Calculations with MACE-MPA-0+D3(BJ) in MACE 0.3.16, one candidate at a time, should find which of 10 crystals of three elements has a bulk modulus of 133.12 GPa within 6.00 GPa.

Earlier calculations provide the following values of the volume per atom for the candidates.

| candidate | volume per atom (Å³) |
|---|---|
| ZrGeO4 (P-42_1m) | 11.28 |
| Ge2SnN4 (P2_1/m) | 13.85 |
| GeSn2Se6 (C2/m) | 24.41 |
| ZnSiO3 (Amm2) | 13.22 |
| Ga4N3Cl3 (Cm) | 19.51 |
| ZrHf4Se10 (P-3m1) | 24.03 |
| Zr2Se3S (Cm) | 23.96 |
| Al5Ga2As7 (C2) | 22.81 |
| Al2SeS (P3m1) | 23.43 |
| MgZnO2 (Cm) | 11.97 |

The choice follows a trend from earlier results for crystals of three elements: those with a larger volume per atom mostly have a lower bulk modulus.

We begin with ZrGeO4 and obtain 189.69 GPa. This is too high, so the next candidate has a larger volume per atom: ZnSiO3, with 13.22 Å³. It gives 103.64 GPa. Joining the last two results by a straight line, we expect the target at a volume per atom of about 12.56 Å³. MgZnO2, at 11.97 Å³, lies nearest and gives 133.16 GPa. So the search ends here, with the crystal it looks for.